This entry records the search for the pressure at which the density of AlBSb2 (Pmma) reaches 5.473 g/cm³, within 0.050 g/cm³. Each run is a rev-vdW-DF2 calculation performed in VASP 6.6.1. Calculations are available only at the following settings: 0, 1.5, 3 and 6 GPa.

At 0 GPa, the initial calculation yields 4.524 g/cm³.

So far the result is too low. It is known that pressure raises the density. The search therefore moves to 1.5 GPa, which yields 5.445 g/cm³. The result is within the tolerance, so no further run is needed. In total, two runs were made.